**A search of crystals that contain tungsten for a given density**

Among 14 crystals that contain tungsten, one is to be found whose density equals 9.029 g/cm³ within a tolerance of 0.090 g/cm³. The candidates are calculated one after another, with rVV10 in the unnamed plane-wave code.

Below, each candidate is listed together with its known mean atomic mass.

```json
[
  {"candidate": "In8WSe6S", "structure": "P3m1", "mean atomic mass (u)": 100.52},
  {"candidate": "Tl8WSe6S", "structure": "P3m1", "mean atomic mass (u)": 145.30},
  {"candidate": "NbWTe4", "structure": "Cm", "mean atomic mass (u)": 131.19},
  {"candidate": "WMoSe3S", "structure": "P3m1", "mean atomic mass (u)": 91.46},
  {"candidate": "WMoSb2Cl2", "structure": "P-6m2", "mean atomic mass (u)": 99.04},
  {"candidate": "WS2", "structure": "Pnma", "mean atomic mass (u)": 82.65},
  {"candidate": "W3Te5O", "structure": "Cm", "mean atomic mass (u)": 133.95},
  {"candidate": "ReW2MoS8", "structure": "P3m1", "mean atomic mass (u)": 75.53},
  {"candidate": "WMo2Te2Se2S2", "structure": "P3m1", "mean atomic mass (u)": 94.78},
  {"candidate": "Ta2NbWTe3Se2S3", "structure": "P3m1", "mean atomic mass (u)": 106.30},
  {"candidate": "Re3WTe6Se2", "structure": "P3m1", "mean atomic mass (u)": 138.83},
  {"candidate": "WMoSe2S2", "structure": "P-6m2", "mean atomic mass (u)": 83.64},
  {"candidate": "WSe2", "structure": "Pmn2_1", "mean atomic mass (u)": 113.93},
  {"candidate": "PtWS4", "structure": "P2/m", "mean atomic mass (u)": 84.53}
]
```

The selection is guided by earlier results for crystals that contain tungsten, in which a higher mean atomic mass mostly accompanies a higher density.

The search is begun with WMoSe3S, for which 7.367 g/cm³ is obtained.

This is too low, so a crystal with a higher mean atomic mass is taken next: W3Te5O, whose mean atomic mass is 133.95 u. It gives 8.895 g/cm³.

If the last two results are joined by a straight line, the target corresponds to a mean atomic mass of roughly 137.68 u. Among those not yet calculated, Re3WTe6Se2 (138.83 u) is nearest, and the result is 9.025 g/cm³.

The crystal sought has thus been found, after three runs.